We searched 11 crystals that contain lead for one with a minimum direct gap of 2.351 eV (within 0.100 eV). Candidates were calculated one after another with r2SCAN in the unnamed plane-wave code. We used the known mean atomic mass of the candidates, listed here.

\begin{tabular}{lr}
\hline
candidate & mean atomic mass (u) \\
\hline
Zn2Pb2TeSe2S (P3m1) & 107.8 \\
Zn3PbTe4 (P6\_3mc) & 114.2 \\
MgPb2TeO6 (Fm-3m) & 66.2 \\
Rb2PbO2 (P2\_12\_12\_1) & 82.0 \\
SnPb6Se7 (R-3m) & 136.8 \\
SrHf2PbO6 (Amm2) & 74.8 \\
CaTi2PbSeO5 (Amm2) & 50.2 \\
ZrHfPb2O6 (P4/mmm) & 78.0 \\
HfTi2Pb3O9 (Pmm2) & 69.3 \\
ZnHgPbTe3 (Imm2) & 142.7 \\
BaHf2PbO6 (I4mm) & 79.8 \\
\hline
\end{tabular}

Among crystals that contain lead, a higher mean atomic mass had mostly gone with a smaller minimum direct gap in earlier results, and we chose candidates accordingly. A first calculation for ZnHgPbTe3 gave 1.141 eV. Since the result was too low, we chose Zn3PbTe4, with a lower mean atomic mass (114.2 u). Its result was 1.461 eV. Too low. The next candidate, Rb2PbO2, had a lower mean atomic mass of 82.0 u and came out at 2.848 eV. This was too high, so a crystal with a higher mean atomic mass came next: Zn2Pb2TeSe2S, whose mean atomic mass is 107.8 u. It gave 1.481 eV. Between 82.0 u and 107.8 u was where the mean atomic mass of the wanted crystal should have been, according to the search rule and the results collected. When the search ended, no candidate left untried had a mean atomic mass in that range. The result nearest to it came from Rb2PbO2, at 2.848 eV.